### Matching a target substitution energy within point defects in crystals that contain nickel

Which of 10 point defects in crystals that contain nickel comes to a substitution energy of 0.410 eV, give or take 0.050 eV? To find out, PBEsol calculations in VASP 6.6.1 are run for one candidate at a time.

The table below lists the change in volume per atom for each candidate, taken from earlier calculations.

| candidate | crystal structure | defect | change in volume (%) |
|---|---|---|---|
| Ni2SiO4 | spinel | Ga-doped, cell of 28 atoms | 1.5 |
| CaNiH3 | cubic perovskite | Sr-doped, cell of 40 atoms | 1.7 |
| Zr4Ni2N | Fd-3m | Ti-doped, cell of 28 atoms | -1.4 |
| CoNiPdSi6 | P3m1 | Ru-doped, cell of 36 atoms | 1.2 |
| ZrNi2 | cubic Laves | Ag-doped, cell of 24 atoms | 2.3 |
| NiSi3P4 | Fmm2 | Ga-doped, +0.75% biaxial strain in the (110) plane, cell of 32 atoms | 0.2 |
| MgNi | CsCl type | Pt-doped, cell of 32 atoms | 1.0 |
| Al2NiO4 | spinel | Sb-doped, cell of 28 atoms | 4.8 |
| NiRuSi2 | P4/mmm | Pd-doped, cell of 32 atoms | 0.8 |
| NiSbS | P2_13 | Cl-doped, cell of 24 atoms | 1.2 |

Within point defects in crystals that contain nickel, previous results suggest that a larger change in volume per atom usually comes with a higher substitution energy, so the change in volume per atom serves as a guide. First to be calculated is Ag-doped ZrNi2, which comes out at 1.308 eV. That is too high, so a crystal with a smaller change in volume per atom is chosen next: Pt-doped MgNi, whose change in volume per atom is 1.0 %. It gives -1.452 eV. A linear estimate through the previous two points places the target at a change in volume per atom near 1.9 %. Of the untried candidates, Sr-doped CaNiH3 with 1.7 % lies closest and comes out at 0.440 eV. The value is close enough to the target of 0.410 eV, so the search ends with this crystal.